Tuning the transverse speed of sound of CoSi2 (fluorite) by share of Co replaced by Ni

This search concerned the share of Co replaced by Ni needed for CoSi2 (fluorite) to reach a transverse speed of sound of 3.788 km/s, within 0.040 km/s. The transverse speed of sound was calculated with PET-OMAD-S, using UPET 0.3.1. The calculations were restricted to the settings 0, 25, 50, 75 and 100 %, and no other values were accessible.

Starting at 100 %, the first result was 3.186 km/s. Since the first run was at the limit of the range and gave too low a value, every remaining candidate lay on one side of it. The following run used 50 % and returned 3.968 km/s. Because the target was enclosed by the results at 50 % and 100 %, the next run was made in between, at 75 %, giving 3.765 km/s. The search was therefore finished, having reached 3.788 km/s within the tolerance. Interpolating between the runs, exactly 3.788 km/s would have been reached at about 72.2 %.

Each run described above appears in the table below, ordered by when it was made.

| share replaced (%) | transverse speed of sound (km/s) |
|---|---|
| 100 | 3.186 |
| 50 | 3.968 |
| 75 | 3.765 |